Calculations with the unnamed plane-wave code, using r2SCAN, are employed to determine the share of Au replaced by Pd at which the bulk modulus of Au (fcc) equals 162.2 GPa to within 2.0 GPa. Calculations are, however, available only at 0, 25, 50, 75 and 100 %, so the answer must be drawn from these settings alone.

At 50 %, the calculation yields 170.2 GPa.

As the value is above the target and the direction is not yet known, a second point is taken at 75 %, giving 176.9 GPa.

On a linear estimate, the target should be met at approximately 20 %. The closest setting on offer is 25 %, and there the result is 160.8 GPa.

This agrees with the target of 162.2 GPa to within the tolerance, and the search ends after three runs.